A wanted minimum direct gap among crystals that contain selenium

For 13 crystals that contain selenium, a minimum direct gap of 0.13 eV is sought, within 0.03 eV. One candidate at a time is calculated, using LDA in GPAW. The crystal structures were relaxed beforehand with PBEsol. This is a different method. The candidates are listed below, with their known mean atomic mass.

| candidate | mean atomic mass (u) |
|---|---|
| Cd5HgSeS5 (P3m1) | 83.5 |
| Ge3Sn2Te4Se (Cm) | 104.5 |
| MgZnTeSe (Pmm2) | 74.1 |
| Ba2InSbSe5 (Cmc2_1) | 100.7 |
| ZnCdSeS (R3m) | 72.2 |
| LiInSe2 (R-3m) | 69.9 |
| GePbSeS (Pmc2_1) | 97.7 |
| Cd6SeS5 (P3m1) | 76.1 |
| Bi3SbTe4Se2 (Cm) | 141.7 |
| Pb3TeSe2 (Immm) | 151.2 |
| Sc2Cu2SeS3 (C2) | 49.0 |
| GeSe (R3m) | 75.8 |
| Cd4Se3S (P-4m2) | 89.8 |

Among crystals that contain selenium, a higher mean atomic mass has mostly been found together with a smaller minimum direct gap. The choice of candidates is guided by this. The first candidate is Ge3Sn2Te4Se. Its minimum direct gap comes out as 0.28 eV. The result is too high. A higher mean atomic mass is therefore sought. Bi3SbTe4Se2 is chosen (141.7 u), and it gives 0.26 eV. The value is too high. The next candidate, Pb3TeSe2, has a higher mean atomic mass (151.2 u). For it, 0.15 eV is obtained. This crystal is accordingly the one looked for, and no further crystals are examined.